Among 14 crystals of two elements, one with a minimum direct gap of 1.70 eV, to within 0.09 eV, is sought. Each candidate is calculated in turn with OFR2 in VASP.

The following values of mean nearest-neighbour distance come from earlier calculations on the candidates.

```
candidate	structure	mean nearest-neighbour distance (Å)
GeTe	R3m	2.810
BP	R-3m	1.868
SnO2	rutile	2.064
La2Se3	P-3m1	2.968
K2O	rutile	2.636
GeO2	rutile	1.886
SrO2	Cmcm	1.844
CdSe	zinc blende	2.636
PbTe	NiAs type	3.247
GaN	rock salt	2.111
ZnSe	P4_2/mnm	2.415
CdS	P6_3mc	2.533
CdSe	wurtzite	2.637
HfO2	Pca2_1	2.052
```

The choice among crystals of two elements is guided by earlier results. Within crystals of two elements, a larger mean nearest-neighbour distance mostly comes with a smaller minimum direct gap.

The first candidate is GaN, with a minimum direct gap of 2.79 eV.

The target lies below this value, so CdS, at a larger mean nearest-neighbour distance of 2.533 Å, is calculated next: 1.20 eV.

A straight line through the last two points suggests a mean nearest-neighbour distance of about 2.400 Å, so ZnSe, with 2.415 Å, is next. It gives 1.67 eV.

This crystal meets the target of 1.70 eV, so the search stops here.